This search asks which biaxial strain in the (001) plane gives ZnSe (P4/nmm) a mean nearest-neighbour distance of 2.5328 Å, within 0.0010 Å. The calculations are done with PBE+D3(BJ) in VASP 6.6.1. Runs can be done at -3, -1.5, 0, +1.5 and +3 %, but not at any setting in between or beyond.

The first run, at +1.5 %, gives 2.5261 Å. The value we have is too low, and we know that stretching a crystal usually moves its atoms apart. That points us to +3 %. This run gives 2.5331 Å. This lies within the tolerance, and we stop here after two runs. Exactly 2.5328 Å would correspond to about +2.94 %, interpolating between the runs.